I searched for the strain along [1-100] under uniaxial stress that gave GaSe (R3m) a density of 4.985 g/cm³ within 0.004 g/cm³, calculating each setting with SevenNet-l3i5+D3(BJ) in SevenNet 0.13.0. Only the settings -2, -1, 0, +1 and +2 % were available for runs, so I could not check anything in between.

I started at 0 %, which gave 5.031 g/cm³.

Since stretching a crystal usually lowers its density and the current value was too high, the next run went to +2 %. That run gave 4.985 g/cm³.

With that run inside the tolerance, the search was complete after two runs.